At which biaxial strain in the (0001) plane does the volume per atom of La2WO6 (R-3) come to 21.48 Å³, within 0.10 Å³? We answer this with PBE calculations in VASP 6.6.1. Calculations are available only at -1.5, 0, +1.5 and +3 %.

At 0 %, the first calculation yields 20.56 Å³.

It is known that stretching a crystal usually gives it more volume. As the result was too low, the search moved to +1.5 % and obtained 21.11 Å³.

From the last two runs, a linear estimate puts the target at about +2.5 %. The closest available setting is +3 %, which gives 21.53 Å³.

The result meets the target of 21.48 Å³ within the tolerance, ending the search after three runs.